We sought the strain along [1-100] under uniaxial stress at which the density of WMoS4 (P-6m2) reaches 6.55 g/cm³, within 0.01 g/cm³, using PBE+D3(BJ) calculations in GPAW 26.7.0. The calculations are limited to -2, -1, 0, +1 and +2 %.

At 0 %, the first calculation gave 6.52 g/cm³. So far the result is too low. It is known that stretching a crystal usually lowers its density. The search therefore moves to −1 %. There the value is 6.56 g/cm³. The target of 6.55 g/cm³ was met at −1 %, with 6.56 g/cm³, after two runs.